Selection by formation energy among crystals of three elements

Which of 12 crystals of three elements has a formation energy of -1.399 eV/atom, within 0.090 eV/atom? To answer this, the formation energy is computed for each candidate in turn, with LDA in SIESTA.

The table below lists the mean nearest-neighbour distance of each candidate as obtained in earlier calculations.

| candidate | structure | mean nearest-neighbour distance (Å) |
|---|---|---|
| SnPbO2 | P4mm | 2.241 |
| ZnSnO3 | C2/m | 1.964 |
| MgCdTe2 | P3m1 | 2.780 |
| Zr2NbGe6 | C222 | 2.697 |
| TiMoS4 | P-6m2 | 2.395 |
| InAg6Sn | P4/mmm | 2.903 |
| SiPbP2 | P3m1 | 2.346 |
| SrSbO3 | cubic perovskite | 2.253 |
| AlCuPt2 | I-4m2 | 2.630 |
| Sn4Te7Se | P3m1 | 3.013 |
| CoPdSi2 | P2_1/m | 2.289 |
| SiGeO4 | F-43m | 1.626 |

The choice was guided by a trend found in earlier results for crystals of three elements: where the mean nearest-neighbour distance is larger, the formation energy is mostly higher as well. Starting with ZnSnO3, the calculated value is -1.833 eV/atom. The value falls short of the target. The next candidate therefore has a larger mean nearest-neighbour distance: SnPbO2, at 2.241 Å, which gives -1.442 eV/atom. As the result lies within the tolerance, the search ended with this crystal.